The aim was to identify which of 9 crystals that contain sulfur had a density of 5.0 g/cm³ within 0.2 g/cm³. Candidates were calculated one after the other with MACE-MPA-0 in MACE.

For all candidates, the mean atomic mass was available beforehand and is listed below.

```
candidate,structure,mean atomic mass (u)
CaIrSO2,P4/mmm,59
ZnHgSeS,R3m,94
Y4S3O3,Pnc2,50
Li3NbS4,P-43m,30
InSbS4,Cmmm,61
TaNb3S8,Cmmm,60
RbBiS2,R-3m,90
MgPb2Se2S,Immm,105
LiS,P6_3/mmc,20
```

Earlier results for crystals that contain sulfur showed that those with a higher mean atomic mass mostly had a higher density. This trend guided the choice of candidates.

The first candidate was Li3NbS4, with a calculated density of 1.7 g/cm³.

This result was too low, so a crystal with a higher mean atomic mass was taken next: RbBiS2, with 90 u, gave 5.0 g/cm³.

This crystal was accordingly the one sought, and no further candidates were examined after two runs.